# Finding the share of As replaced by P that gives Al2SbAs (R3m) a chosen density

The task is to find the share of As replaced by P at which the density of Al2SbAs (R3m) reaches 3.75 g/cm³, within 0.03 g/cm³. We answer this with PBEsol calculations in VASP 6.6.1. The available settings are 0, 25, 50, 75 and 100 %. Calculations at any other setting cannot be requested.

The first run, at 0 %, gives 4.00 g/cm³. With the first result too high and the first setting already at the edge of the range, there is only one direction left to search. Running 50 % next gives 3.75 g/cm³. With that, the target is reached within the tolerance and the workflow stops.